# Screening of crystals that contain hafnium for a target shear modulus

Among 9 crystals that contain hafnium, the aim was to find one with a shear modulus of 131.9 GPa within 4.0 GPa. The shear modulus was calculated for one candidate at a time with PET-OMat-S in UPET.

The table below gives the formation energy for each candidate, as obtained in previous calculations.

| candidate | structure | formation energy (eV/atom) |
|---|---|---|
| HfTiB2 | P4/mmm | -0.3391 |
| HfSnS4 | Pc | -0.8212 |
| Zr3HfAl2C2 | P3m1 | -0.7116 |
| HfTiNb2N4 | P2/m | -1.3796 |
| SrHfSb2Te2 | P4mm | -0.7310 |
| ZrHfS | Imm2 | -1.0533 |
| ZrHf4N5 | I4/mmm | -1.8084 |
| ZrHfTiN3 | C2/m | -1.7092 |
| HfNiGe | P6_3mc | -0.7223 |

Earlier results for crystals that contain hafnium showed that those with a higher formation energy mostly had a lower shear modulus. This guided the choice of candidates.

1. Starting with HfNiGe, we obtained 84.4 GPa.
2. The value was below the target. A crystal with a lower formation energy, HfTiNb2N4 at -1.3796 eV/atom, was calculated next and yielded 115.8 GPa.
3. Fitting a straight line to the last two points gave a formation energy of roughly -1.7166 eV/atom for the target. The candidate nearest to this, ZrHfTiN3 (-1.7092 eV/atom), gave 134.9 GPa.

With this result, the crystal that was looked for had been found.